Task: find which of 13 crystals of three elements has a maximum zone-centre phonon frequency without LO shift of 306 cm⁻¹, within 10 cm⁻¹. The maximum zone-centre phonon frequency without LO shift is calculated for one candidate at a time with r2SCAN in the unnamed plane-wave code.

The table lists the mean nearest-neighbour distance for each candidate, taken from earlier calculations.

| candidate | mean nearest-neighbour distance (Å) |
|---|---|
| MgTiSe3 (R-3) | 2.568 |
| Na4LiBr5 (I4/mmm) | 2.872 |
| AlRu2Mo (Heusler) | 2.633 |
| RuMoGe (P-6m2) | 2.563 |
| InNi2Au (P4/mmm) | 2.688 |
| TlAgTe (P4/nmm) | 3.101 |
| NiPbC (half-Heusler) | 2.471 |
| Hf2SnC (P6_3/mmc) | 2.475 |
| Al5InAs6 (P3m1) | 2.474 |
| NaMgF3 (Pnma) | 2.039 |
| AgPd2Sn (P4/mmm) | 2.802 |
| ScPdSn (half-Heusler) | 2.759 |
| Ta2CuIr (I4/mmm) | 2.781 |

Within crystals of three elements, candidates with a larger mean nearest-neighbour distance have mostly shown a lower maximum zone-centre phonon frequency without LO shift in earlier results, which directs the selection.

1. Starting with AgPd2Sn, the result is 187 cm⁻¹.
2. This is too low, so the next candidate has a smaller mean nearest-neighbour distance: MgTiSe3, with 2.568 Å. It gives 302 cm⁻¹.

With this crystal the target 306 cm⁻¹ is met, and the search ends after two runs.